This example searches among 15 crystals of three elements. The goal is a minimum direct gap of 2.21 eV, within 0.10 eV. Each run calculates one candidate with LDA in SIESTA. The table lists the mean nearest-neighbour distance for each candidate. These values come from earlier calculations.

\begin{tabular}{lrr}
\hline
candidate & structure & mean nearest-neighbour distance (Å) \\
\hline
ZrHfO4 & P2\_1 & 2.0624 \\
Mg2TeS & I-42d & 2.5302 \\
WMo3Se8 & Pmm2 & 2.5238 \\
CaSnO3 & R3m & 2.0739 \\
CsNa2Sb & Heusler & 3.4000 \\
Mg2ZnO3 & I4/mmm & 2.0868 \\
AlInO3 & R-3c & 1.9267 \\
TaSbO5 & I4mm & 1.8851 \\
YAl5N6 & P3m1 & 1.9077 \\
NaTaO2 & P6\_3/mmc & 2.1632 \\
SnSb2O6 & R3 & 2.0538 \\
TaSbC2 & R3m & 2.0825 \\
GeSb2O6 & P-31m & 2.0613 \\
IrTe6Cl3 & R-3c & 2.7122 \\
AlInS3 & R-3c & 2.4004 \\
\hline
\end{tabular}

To choose, we look at earlier results for crystals of three elements. There, a smaller minimum direct gap mostly goes with a larger mean nearest-neighbour distance.

For TaSbC2, the first candidate, we get 1.48 eV. The value is below the target. The next candidate should have a smaller mean nearest-neighbour distance. We take YAl5N6, whose mean nearest-neighbour distance is 1.9077 Å. The result is 2.54 eV. A straight line through the last two results puts the target at a mean nearest-neighbour distance of about 1.9621 Å. Of the crystals left, AlInO3 comes nearest, with 1.9267 Å. It gives 2.25 eV. This is the crystal sought. We found it after three runs.